Na2AlCoO4 (C2/m): finding the strain along [001] under uniaxial stress that gives the wanted mean nearest-neighbour distance

Here we look for a strain along [001] under uniaxial stress that brings the mean nearest-neighbour distance of Na2AlCoO4 (C2/m) to 2.0112 Å. The tolerance is 0.0007 Å. The runs use PBEsol in VASP. The calculations can be done at -2.4, -1.6, -0.8 and 0 %. No other settings are available.

First run: at 0 %, we get 2.0198 Å. With the value too high, we look to what we know: stretching a crystal usually moves its atoms apart. This points to −0.8 %, which gives 2.0160 Å. The linear estimate from the last two runs is about −1.81 %. The nearest setting is −1.6 %. There we get 2.0125 Å. That step went the right way, but not far enough. The next run is at −2.4 %, further on. It gives 2.0090 Å. Here the search ends without a match. Between the neighbouring settings −2.4 % and −1.6 %, the results bracket 2.0112 Å. Neither is close enough. The closer one is −1.6 %, at 2.0125 Å. A straight-line estimate puts the target at roughly −1.90 %.